The question considered here is which biaxial strain in the (100) plane gives Na2NiH4Se2O10 (P-1) an in-plane stress of −0.798 GPa, to within 0.200 GPa. It is answered with PBE calculations carried out in SIESTA. The set of settings at which calculations were possible is limited to -2, -1, +1 and +2 %.

A first run is made at +1 %, giving 0.740 GPa. The search has so far produced a value that is too high. As more stretching needs more tensile stress, the next run is made at −1 %, which returns −0.799 GPa. The result is therefore within the tolerance, and the search concludes.